Finding the biaxial strain in the (0001) plane that gives W3MoSe7S (P3m1) the wanted minimum direct gap

We seek the biaxial strain in the (0001) plane at which W3MoSe7S (P3m1) attains a minimum direct gap of 1.42 eV to within 0.02 eV, determining it through r2SCAN+rVV10 calculations in VASP. The structures had been optimised beforehand with rev-vdW-DF2, a different method from that of the present calculations. Only the settings -1, 0, +1 and +2 % are accessible to the calculations, which restricts the comparison to these points.

Starting at +1 %, one obtains 1.16 eV. Being too low, the value calls for a second run to find the direction, and at 0 % this yields 1.28 eV. A straight line through the last two runs reaches the target at about -1.2 %, and the nearest available setting, -1 %, gives 1.42 eV. This lies within the tolerance, and the search ended there.